# Tuning the lattice parameter a of ZnTe (zinc blende) through the share of Te replaced by Se

Which share of Te replaced by Se gives ZnTe (zinc blende) a lattice parameter a of 5.95 Å? A result within 0.02 Å counts as a hit. Runs are made with PBEsol in VASP 6.6.1. Only a fixed set of settings is available. These are 0, 25, 50, 75 and 100 %.

We start at 50 %. The result is 5.86 Å. Too low so far. A single run cannot show the direction. We therefore try 75 %, which gives 5.75 Å. Draw a straight line through the last two results. It meets the target near 30 %. The closest setting we can use is 25 %, which gives 5.96 Å. The value lies within the tolerance. We stop after three runs.

The following table summarizes each run from the steps above. Rows appear in the order of the calculations.

| share replaced (%) | a (Å) |
|---|---|
| 50 | 5.86 |
| 75 | 5.75 |
| 25 | 5.96 |